Mean nearest-neighbour distance of FeMoSn (P6_3/mmc) as a function of biaxial strain in the (0001) plane

The biaxial strain in the (0001) plane at which FeMoSn (P6_3/mmc) attains a mean nearest-neighbour distance of 2.6083 Å, within 0.0020 Å, is sought through calculations with PET-OMat-S in UPET 0.3.1. The runs are restricted to -3, -2, -1 and 0 %.

At 0 % the result is 2.6311 Å.

With the current value too high, the search moves to -1 %, because stretching a crystal usually moves its atoms apart. This setting gives 2.6198 Å.

A linear estimate places the target at about -2.0 %. The run at the nearest setting, -2 %, yields 2.6093 Å.

This meets the target within the tolerance and concludes the search.